## Reaching a target volume per atom in SiO2 (I-42d) by adjusting the biaxial strain in the (001) plane

For SiO2 (I-42d), the aim is a volume per atom of 16.039 Å³, within 0.080 Å³. The biaxial strain in the (001) plane is varied, and each setting is calculated with PET-OMAD-S in UPET 0.3.1. Calculations are available only at -3, -1.5, 0, +1.5 and +3 %.

A first run at -3 % gives 14.492 Å³. Because stretching a crystal usually gives it more volume, the search can respond to a value that is too low in a definite way. It continues with 0 %. That run gives 15.246 Å³.

A straight line through the last two runs reaches the target at about +3.2 %. The nearest available setting is +3 %, which gives 16.011 Å³. This result is within the tolerance. No further run is needed.